The question is at which biaxial strain in the (001) plane the strain normal to the plane of ZrZn4Sb2As2 (P4/mmm) reaches -1.2 %, within 0.2 %. We answer it with PBEsol calculations in VASP. The settings we can actually compute are -3, -1.5, +1.5 and +3 %, and no others.

Starting from +3 %, we obtain -1.7 %. The value so far is too low. Since a crystal that is stretched in a plane usually gets thinner across it, the next setting to try is +1.5 %, and it gives -0.8 %. So the search ends without a match. +1.5 % and +3 % are adjacent settings that bracket -1.2 %, but neither is close enough. Of the two, +1.5 % is closer, giving -0.8 %. A linear estimate puts the crossing at about +2.2 %.